Target for this series: a transverse strain of -0.349 % for FeMo3N4 (P2/m), within 0.080 %, by adjusting the strain along [010] under uniaxial stress. Calculations are done with MACE-MPA-0 in MACE 0.3.16. The accessible settings are limited to -3, -1.5, +1.5 and +3 %, and the answer is therefore confined to these values.

The first run, at -1.5 %, gave 0.412 %.

Given that a crystal that is stretched in one direction usually shrinks across it, a value that is too high indicates on which side the next setting should lie. Accordingly, +1.5 % was chosen and gave -0.392 %.

The result agrees with the target of -0.349 % within the tolerance, so no further runs are needed. The search took two runs.